## Locating the strain along [010] under uniaxial stress at which GeSnF8 (C2/m) attains a given band gap

At which strain along [010] under uniaxial stress does the band gap of GeSnF8 (C2/m) come to 3.39 eV, within 0.01 eV? This was determined from PBE+D3(BJ) calculations performed in Quantum ESPRESSO. Runs are available at -1, 0, +1 and +2 % and at no other settings.

At -1 %, the initial run gave a value of 3.45 eV. An extreme setting was used for the first run, and its value exceeded the target. The remaining candidates therefore all lay to one side of it. Moving to 0 % gave 3.42 eV. From a linear estimate through the last two runs, the target should be reached at roughly +1.0 %. At +1 %, the closest accessible setting, the value was 3.40 eV. With this value inside the tolerance, the search was concluded.

The table below lists all runs described above in the order in which they were carried out.

```
strain (%)  band gap (eV)
-1                   3.45
0                    3.42
1                    3.40
```